# Elastic constant C12 among crystals that contain strontium

The target is an elastic constant C12 of 29 GPa, within 4 GPa, among 16 crystals that contain strontium. Each candidate is calculated in turn with PBEsol, using the unnamed code. Earlier calculations give the formation energy of each candidate, as listed below.

| candidate | formation energy (eV/atom) |
|---|---|
| BaSrMn2F12 (R-3m) | -3.025 |
| Sr3P2O8 (R-3m) | -2.989 |
| SrCaCu2P2 (P-3m1) | -0.880 |
| SrAgAs (P4_2/mmc) | -0.520 |
| SrZnGaPt (R3m) | -0.615 |
| BaSrHfSnO6 (P4_2/mmc) | -2.860 |
| SrZn2Ag (P4/mmm) | -0.061 |
| Sr2HfGeO6 (Fm-3m) | -2.905 |
| Sr3MgO4 (P4/mmm) | -2.636 |
| Sr2ZrHfO6 (P4/mmm) | -3.351 |
| SrMnTeO6 (P312) | -1.892 |
| SrTi2GeO6 (P4/mmm) | -2.660 |
| Sr6SiGeO2 (P4/mmm) | -1.420 |
| SrCaZr2O6 (Fm-3m) | -3.254 |
| Sr3Ti2RuO9 (P-3m1) | -2.814 |
| SrZnCuGe2 (I-4m2) | -0.416 |

Among crystals that contain strontium, a higher formation energy has mostly gone with a lower elastic constant C12 in earlier results, and the search uses this to choose. A first calculation, for Sr3P2O8, yields 65 GPa. Since the result exceeds the target, SrMnTeO6 follows, its formation energy being higher at -1.892 eV/atom. The result is 104 GPa. The result for SrMnTeO6 moved away from the target, against the rule of thumb, so the formation energy is not all that counts. Since the result exceeds the target, SrZnCuGe2 follows, its formation energy being higher at -0.416 eV/atom. The result is 28 GPa. That value meets the target of 29 GPa, so this crystal is the one looked for.